The task is to find the biaxial strain in the (001) plane that brings the volume per atom of W2MoSi6 (C222) to 13.59 Å³, within 0.03 Å³. Each run is a calculation with PET-OMat-S in UPET. The choice of setting is limited. A run can be made at -2, -1, 0, +1 and +2 % only.

The search starts at -1 %, which gives 13.43 Å³.

The current value is too low. We recall that stretching a crystal usually gives it more volume. This points to +1 % as the next setting, and the calculation gives 13.74 Å³.

The last two runs define a straight line. It meets the target at roughly 0.0 %. The closest setting available is 0 %, with a result of 13.58 Å³.

This is within the tolerance. No further run is needed.

The table below lists all runs described above, in the order in which they were made.

\begin{tabular}{lr}
\hline
strain (\%) & volume per atom (Å³) \\
\hline
-1 & 13.43 \\
1 & 13.74 \\
0 & 13.58 \\
\hline
\end{tabular}